We look for the pressure at which GaAl3N4 (P3m1) has a minimum direct gap of 3.24 eV (to within 0.01 eV), using PBE in VASP 6.6.1. Runs can be performed at 0, 1.5, 3 and 4.5 GPa, but not at any intermediate setting.

Our first run is at 1.5 GPa and gives 3.19 eV. That is below the target. A second run, at 0 GPa, gives 3.13 eV and shows the direction. By a linear estimate the target lies near 2.8 GPa. The nearest setting we can use is 3 GPa, which gives 3.24 eV. That result meets the target of 3.24 eV within the tolerance, and we stop after three runs.